The question here is which of 12 crystals that contain sulfur has a band gap of 5.3 eV, within 0.1 eV. The band gap is calculated for one candidate at a time with HSE06@PBE in GPAW. Structural relaxation had already been done with PBEsol, and the calculations use those structures.

Already known for all candidates, the mean atomic mass is collected in the table below.

```
candidate  structure  mean atomic mass (u)
Rb2PtS2         Immm                 86.03
Rb2S        P6_3/mmc                 67.67
PbSnS2          R-3m                 97.51
Ca2Zn2S3O       Pmm2                 40.39
Sn2SeS3         Ima2                 68.76
Sr4S3O         Pm-3m                 57.83
Cd2HgSe2S       Imm2                102.57
Na5LiS3         Imm2                 24.23
Pb2SeS          Imma                131.36
BeHgS2         P-4m2                 68.43
Mg2GeS2O2         Cm                 31.05
Li4C2SO5          C2                 13.65
```

For crystals that contain sulfur, earlier results indicate that a higher mean atomic mass usually comes with a smaller band gap. The search uses this as a guide.

First, Mg2GeS2O2 is calculated, giving a band gap of 2.2 eV. To bring the value up, the next candidate is Li4C2SO5, whose mean atomic mass is lower at 13.65 u. The result is 5.3 eV. Here the tolerance is met, and this crystal is the one that was looked for.